A target band gap among crystals with the antifluorite structure

This search goes through 11 crystals with the antifluorite structure for a band gap of 2.412 eV, within 0.100 eV. PBE+D3(BJ) calculations in Quantum ESPRESSO 7.5 treat one candidate at a time.

Earlier calculations give the mean nearest-neighbour distance of each candidate:

| candidate | mean nearest-neighbour distance (Å) |
|---|---|
| Al2Au | 2.59 |
| Li2S | 2.41 |
| Na2S | 2.79 |
| Ag2S | 2.65 |
| In2Au | 2.85 |
| Li2O | 1.96 |
| Mg2Pb | 2.94 |
| Rb2S | 3.34 |
| Mg2Sn | 2.91 |
| Li2Se | 2.54 |
| K2S | 3.18 |

Among crystals with the antifluorite structure, a larger mean nearest-neighbour distance has mostly gone with a smaller band gap in earlier results. The choice follows this trend.

For Rb2S, the first candidate, the band gap comes out as 2.067 eV.

The last result is too low. A smaller mean nearest-neighbour distance points to K2S (3.18 Å), which gives 2.456 eV.

This crystal meets the target of 2.412 eV, and the search ends after two runs.